Goal of this workflow: among 14 crystals of three elements, find one whose Young's modulus is within 4.0 GPa of 139.1 GPa. The candidates are calculated one at a time in CP2K at the LDA level. The table below lists the volume per atom of each candidate, taken from earlier calculations.

| candidate | structure | volume per atom (Å³) |
|---|---|---|
| InCuBr4 | P2/m | 25.1 |
| SiGe2Sn | Pmm2 | 23.8 |
| AsTeI | P3m1 | 30.5 |
| Zn2TeSe | P-4m2 | 24.5 |
| Cd2TeS | R3m | 28.8 |
| Ge2Se3S | P3m1 | 20.9 |
| Cd5Se2S3 | I-4m2 | 25.6 |
| SbAsSe3 | R3m | 23.6 |
| Sc3InB | Pm-3m | 19.2 |
| ZrCoAs | half-Heusler | 15.6 |
| Ge2TeSe | Pm | 24.0 |
| Mg3Se2S | Imm2 | 24.7 |
| Al3AsP2 | Imm2 | 20.7 |
| TlBiO3 | cubic perovskite | 15.2 |

The search draws on a trend seen in earlier results for crystals of three elements: a larger volume per atom mostly comes with a lower Young's modulus.

First up is Ge2TeSe. The calculation gives a Young's modulus of 77.3 GPa. Below target. Going to a smaller volume per atom, we calculate Al3AsP2 (20.7 Å³) and get 119.0 GPa. Drawing a straight line through the two latest results, we expect the target near a volume per atom of 19.1 Å³. The closest remaining candidate is Sc3InB (19.2 Å³), which gives 140.1 GPa. Since the value is within the tolerance, this is the crystal the search was meant to find.